**Search for a given band gap among crystals that contain nitrogen**

Among 10 crystals that contain nitrogen, one is sought whose band gap equals 5.57 eV, to within 0.20 eV. Candidates are calculated one after another with r2SCAN+rVV10, using the unnamed code. Earlier calculations provide the volume per atom of each candidate, as listed in the following table.

```
candidate          volume per atom (Å³)
AlN (rock salt)                    8.19
BN (R3m)                           8.80
BN (zinc blende)                   5.87
GaN (Cmcm)                        11.13
AlN (zinc blende)                 10.39
Al2GaN3 (Imm2)                    10.69
AlN (P6_3/mmc)                     9.67
GaN (wurtzite)                    11.30
ZrN (rock salt)                   11.99
Ta2N (P-3m1)                      13.26
```

For crystals that contain nitrogen, the band gap has been found in most cases to decrease as the volume per atom increases, which informs the selection of the next candidate. The search begins with Ta2N, for which the calculation gives 0.00 eV. This result is too low, so a crystal with a smaller volume per atom is taken next: AlN (rock salt), whose volume per atom is 8.19 Å³. It gives 5.54 eV. The result matches the target of 5.57 eV, so this crystal is the one sought, found after two runs.